At which biaxial strain in the (010) plane does the volume per atom of Al4Ga4PN7 (Cm) come to 11.783 Å³, within 0.040 Å³? I used MACE-MPA-0+D3(BJ) calculations in MACE 0.3.16 to find out. My runs can be set up at -2.4, -1.2, 0, +1.2 and +2.4 % and nowhere else.

A first calculation at 0 % gives 11.952 Å³. So far the value is too high. Since stretching a crystal usually gives it more volume, I moved to -1.2 %, which gives 11.767 Å³. This is within the tolerance, so I ended the search here. An interpolation between the runs gives about -1.10 % for exactly 11.783 Å³.